For SrCaNF (R3m), the biaxial strain in the (0001) plane is sought at which the volume per atom equals 17.020 Å³ to within 0.020 Å³. Each run uses PBEsol in VASP. The available settings are limited to -0.5, 0, +0.5 and +1 %.

A first calculation at 0 % gives 16.809 Å³. It is known that stretching a crystal usually gives it more volume. With the value so far too low, the search moves to +0.5 %, which yields 16.918 Å³.

Drawing a straight line through the last two results gives about +0.97 % for the target. We use +1 %, the nearest available setting, and obtain 17.028 Å³. The result lies within the tolerance, so the search stops here.